Finding the share of In replaced by Pb at which InO (I4/mmm) reaches a target lattice parameter c

We sought the share of In replaced by Pb at which the lattice parameter c of InO (I4/mmm) reaches 9.55 Å, within 0.02 Å, using r2SCAN calculations in the unnamed code. Only the settings 0, 5.56, 10 and 25 % are accessible in the present set of runs.

At 10 %, the initial calculation yields 9.74 Å. This is too high. Since one run does not show which direction to take, a second run was made at 0 %, giving 9.51 Å. With the target bracketed by 0 % and 10 %, a run at the intermediate setting 5.56 % yields 9.61 Å. Neither 0 % nor 5.56 %, which are neighbouring settings, gives a result within the tolerance, although the target of 9.55 Å lies between their values. The closest result is that of 0 %, namely 9.51 Å. A linear estimate between the two points gives about 2.2 %.